This search covers 11 crystals that contain indium. The target is a minimum direct gap of 3.5 eV, within 0.1 eV. PBE calculations in FLEUR MaX-R8.1 are run for one candidate at a time. Structural relaxation was done separately, using LDA.

For every candidate, the mean atomic mass is known in advance. It is listed below.

```
candidate          mean atomic mass (u)
AlInCu2O4 (C2/m)                   41.6
GaInO3 (R3c)                       46.5
Cs2InBiF6 (Fm-3m)                  70.4
ScInN2 (P4/mmm)                    46.9
GaInCu2O4 (P2/m)                   47.0
ScAlInN3 (P3m1)                    38.1
Al5InN6 (P-3m1)                    27.8
Al4GaInN6 (P3m1)                   31.4
ScInO3 (R-3)                       41.6
Al2InAs3 (P3m1)                    65.6
AlGaIn2O6 (Cm)                     42.2
```

Earlier results indicate a rule for crystals that contain indium. Those with a higher mean atomic mass mostly show a smaller minimum direct gap. The search relies on this rule.

1. We start with GaInCu2O4. The calculation gives 0.8 eV.
2. Too low, so we move to a lower mean atomic mass. The candidate is Al5InN6, at 27.8 u. The calculation yields 3.5 eV.

The tolerance is met by this crystal. The search took two runs in total.